**Mean nearest-neighbour distance of AlGaAsN (Pmm2) as a function of strain along [100] under uniaxial stress**

The aim here is to find the strain along [100] under uniaxial stress at which AlGaAsN (Pmm2) has a mean nearest-neighbour distance of 2.105 Å, give or take 0.001 Å. Each run uses r2SCAN in VASP 6.6.1. Runs can be done only at -0.75, 0, +0.75 and +1.5 %, and at no other settings.

We start at 0 %, which gives 2.097 Å.

So far the result is too low, and stretching a crystal usually moves its atoms apart. That points to +1.5 %, and the run there gives 2.105 Å. Close enough to 2.105 Å, so no further runs are needed.